# Effective electron mass among crystals that contain niobium

Among 11 crystals that contain niobium, the one sought has an effective electron mass of 2.653 mₑ, allowing 0.090 mₑ. Its effective electron mass is obtained candidate by candidate with revTPSS in VASP.

Each candidate's minimum direct gap, taken from earlier calculations, is shown in the following table.

| candidate | minimum direct gap (eV) |
|---|---|
| Sr2NbAlO6 (I4/m) | 2.866 |
| K3NbO8 (I-42m) | 2.918 |
| Rb3NbO8 (I-42m) | 2.960 |
| Sr2NbBiO6 (I4/m) | 1.973 |
| NbCu3S4 (P-43m) | 2.100 |
| Rb2TaNbO6 (Fm-3m) | 1.750 |
| Na3NbS4 (I-43m) | 1.906 |
| Cs2TaNbO6 (Fm-3m) | 1.609 |
| Sr2LaNbO6 (I4/m) | 3.205 |
| NbTl3Se4 (I-43m) | 1.973 |
| Na2TaNbO6 (Fm-3m) | 1.972 |

The choice is guided by earlier results for crystals that contain niobium: those with a larger minimum direct gap mostly have a larger effective electron mass.

Starting with NbTl3Se4 gives 1.266 mₑ. The value is below the target. A candidate with a larger minimum direct gap, K3NbO8 at 2.918 eV, gives 2.715 mₑ. The search ends here, since this crystal meets the target of 2.653 mₑ.